We look for a crystal among 10 crystals that contain sulfur with a minimum direct gap of 1.67 eV, to within 0.07 eV. Each candidate is calculated separately, using HISS in the unnamed plane-wave code. The crystal structures were relaxed beforehand with r2SCAN+D3(BJ), a different method from the one used for these values.

We already have the mean atomic mass for all candidates, as listed here.

```
candidate,structure,mean atomic mass (u)
Cu2Bi2SeSO2,P4mm,86.01
H5C9SClO,P-1,11.57
SiS,Cmc2_1,30.07
SeC2S2N2,Pnma,27.88
TeH2C6S2I2,P-1,39.97
Sb4Te4SeS,P2/m,110.85
Nb2Sn3S10,C2/m,57.50
H2C7S6,P-1,18.56
Pt2Sn3S10,C2/m,71.13
Bi4Te4SeS,P2/m,145.74
```

Earlier results for crystals that contain sulfur show that those with a higher mean atomic mass mostly have a smaller minimum direct gap. This guides which candidate to try next. First up is H5C9SClO, with a result of 2.27 eV. Since the value is too high, we pick TeH2C6S2I2, whose mean atomic mass is higher at 39.97 u. The calculation gives 1.70 eV. Since this matches 1.67 eV within the tolerance, the search ends with this crystal.